Biaxial strain in the (100) plane as a handle on the mean nearest-neighbour distance of Ba3NbRhO7 (I4mm)

The task is to find the biaxial strain in the (100) plane that brings the mean nearest-neighbour distance of Ba3NbRhO7 (I4mm) to 2.2175 Å, within 0.0010 Å, using MACE-MPA-0 in MACE. Our options for the calculation are -1.2, 0, +1.2 and +2.4 %. Any answer has to be one of these.

The first run, at 0 %, gives 2.2064 Å. Here is the reasoning. The value is too low, and stretching a crystal usually moves its atoms apart. Following that, we pick +1.2 % and get 2.2120 Å. From a linear estimate based on the last two runs, the target should be near +2.4 %, so the next run is at +2.4 %, the nearest available, giving 2.2180 Å. So we are within the tolerance of the target and can stop here.